**A target surface energy among films that contain gallium**

The question is which of 16 films that contain gallium has a surface energy of 0.891 J/m². A tolerance of 0.100 J/m² is allowed. Each candidate is calculated one at a time with r2SCAN+D3(BJ) in the unnamed code.

Each candidate's mean nearest-neighbour distance was calculated before. The values are listed here.

| candidate | crystal structure | film | mean nearest-neighbour distance (Å) |
|---|---|---|---|
| Ga2SiGeO7(010) | Cm | 4.1 Å | 1.760 |
| YGaIn2N4(010) | Cm | 3.6 Å | 1.955 |
| Ga3Sb2P(010) | Imm2 | 18.7 Å | 2.451 |
| Al2GaAsP2(010) | Imm2 | 9.8 Å | 2.354 |
| GaAlN2(100) | P-4m2 | 4.7 Å | 1.840 |
| Al3GaO6(11-20) | R-3 | 9.8 Å | 1.803 |
| GaAlP2(110) | I-42d | 9.6 Å | 2.333 |
| GaInO3(10-11) | R-3 | 8.6 Å | 1.914 |
| Ga2O3(100) | Pbcn | 11.0 Å | 1.903 |
| Al2GaInN4(100) | I-4 | 11.3 Å | 1.880 |
| Sc4AlGaN6(010) | C2/m | 13.8 Å | 2.098 |
| GaInS3(11-20) | R3c | 6.4 Å | 2.316 |
| InGaZnO4(11-20) | R3m | 6.6 Å | 1.929 |
| GaInP2(11-20) | P3m1 | 8.0 Å | 2.376 |
| GaHgSbTe(11-20) | R3m | 4.4 Å | 2.637 |
| GaIn2AsP2(010) | Cc | 6.2 Å | 2.413 |

Among films that contain gallium, a larger mean nearest-neighbour distance mostly goes with a lower surface energy. Earlier results show this. We use it to pick the next candidate.

GaAlP2(110) is calculated first. Its surface energy is 1.144 J/m². The value is too high. We choose GaIn2AsP2(010), whose mean nearest-neighbour distance is larger, at 2.413 Å. It returns 0.858 J/m². That is the crystal we wanted. The search took two runs.